Among 9 crystals of space group Pmmm that contain oxygen, the aim was a bulk modulus of 30 GPa to within 4 GPa. Each candidate was calculated in turn with SevenNet-0 in SevenNet.

The mean nearest-neighbour distance of each candidate was known from earlier calculations:

| candidate | mean nearest-neighbour distance (Å) |
|---|---|
| HfTa2NbO8 | 2.044 |
| HfSiGe2O8 | 1.885 |
| BaSrZrNbO6 | 2.240 |
| HfTi2NbO8 | 2.008 |
| Zr3GeO8 | 2.046 |
| Na3InO2 | 2.290 |
| BaSrHfTiO6 | 2.183 |
| BaSrCoNiO5 | 2.058 |
| BaSrTiNbO6 | 2.191 |

Earlier results for crystals of space group Pmmm that contain oxygen showed that those with a larger mean nearest-neighbour distance mostly had a lower bulk modulus, and this guided the choice. The search began with Zr3GeO8, at 193 GPa. This was too high, so the next candidate had a larger mean nearest-neighbour distance: Na3InO2, at 2.290 Å. It gave 33 GPa. This was the crystal being looked for, and the search ended there.